Searching crystals that contain oxygen for a target density

The task is to find which of 14 crystals that contain oxygen has a density of 6.720 g/cm³, within 0.200 g/cm³. The density is computed with PET-OMat-S in UPET 0.3.1, one candidate at a time. The candidates and their known mean atomic mass are listed below.

| candidate | structure | mean atomic mass (u) |
|---|---|---|
| Sc2Si2O7 | C2/m | 23.5 |
| AuPO2 | R-3m | 65.0 |
| ZrHfO4 | Cmmm | 55.6 |
| La2NbZnO6 | P4/mmm | 53.2 |
| Zn4CdO5 | I-4m2 | 45.4 |
| La2ScTiO6 | P4/mmm | 46.7 |
| KScSn2O6 | P4/mmm | 41.7 |
| Hf3WO8 | Cmmm | 70.6 |
| LuPO4 | P6_222 | 45.0 |
| K2TiWO6 | P4/mmm | 40.6 |
| Sr3ZrHfTiO9 | Amm2 | 48.3 |
| MgV2GeO8 | Amm2 | 27.2 |
| MgZn3Cd2O6 | Cm | 45.1 |
| NaSbO3 | Pnma | 38.5 |

Among crystals that contain oxygen, a higher mean atomic mass has mostly gone with a higher density in earlier results, and this guides which candidate to try next. The first candidate is K2TiWO6, and its density comes out at 5.346 g/cm³. Too low. We move to a crystal with a higher mean atomic mass, namely La2NbZnO6 (53.2 u), which gives 6.661 g/cm³. This crystal falls within the tolerance of the target, so the search ends with it.